The question was which of 9 crystals that contain tungsten reaches a mean nearest-neighbour distance of 2.18 Å within 0.01 Å, and we answered it by calculating one candidate at a time with PET-MAD-S 1.6 in UPET 0.3.1. Below, each candidate is shown with its known mean atomic mass.

| candidate | mean atomic mass (u) |
|---|---|
| Nb3W3C5 (Cm) | 81 |
| Hf3W2C5 (I-4m2) | 96 |
| NbW3C2N2 (Pmm2) | 87 |
| BaCdW2O8 (I-4) | 62 |
| W2MoSe9 (Cmmm) | 98 |
| Hf2WMoN4 (P-6m2) | 87 |
| Sr2ZnWO6 (P2_1/c) | 52 |
| MgCdW2O8 (P2) | 53 |
| Ta2NbWO6 (Cm) | 73 |

Earlier results for crystals that contain tungsten show that those with a higher mean atomic mass mostly have a larger mean nearest-neighbour distance, which guides the choice among these candidates. Starting with Nb3W3C5, we obtain 2.15 Å. As this falls short of the target, we moved to NbW3C2N2, a crystal with a higher mean atomic mass (87 u), which gives 2.18 Å. With this the target of 2.18 Å is met within the tolerance, and this crystal is the answer.